# Tuning the density of NaZnSb (P4/nmm) through the biaxial strain in the (001) plane

My goal was a density of 4.899 g/cm³ for NaZnSb (P4/nmm), within 0.010 g/cm³, by adjusting the biaxial strain in the (001) plane. I did the calculations in VASP 6.6.1 at the r2SCAN level. Of all the settings, only -1.5, 0, +1.5 and +3 % are open to me for runs.

At 0 %, the first result was 4.810 g/cm³. The value so far was too low. Since stretching a crystal usually lowers its density, I knew which side to go to, and the next run at -1.5 % gave 4.897 g/cm³. This meets the target of 4.899 g/cm³ within the tolerance, and I ended the search after two runs.